Which strain along [111] under uniaxial stress brings SrSnO3 (cubic perovskite) to the wanted uniaxial stress?

We look for the strain along [111] under uniaxial stress at which the uniaxial stress of SrSnO3 (cubic perovskite) reaches 1.914 GPa, within 0.400 GPa, and answer this with PBE calculations in GPAW. We restrict the search to -2, -1, +1 and +2 %, since the setup allows runs at these settings only.

The first run, at −2 %, gives −4.288 GPa.

The result so far is too low. Since more stretching needs more tensile stress, the search moves to +1 %, which gives 2.036 GPa. This falls within the tolerance, which completes the search in two runs.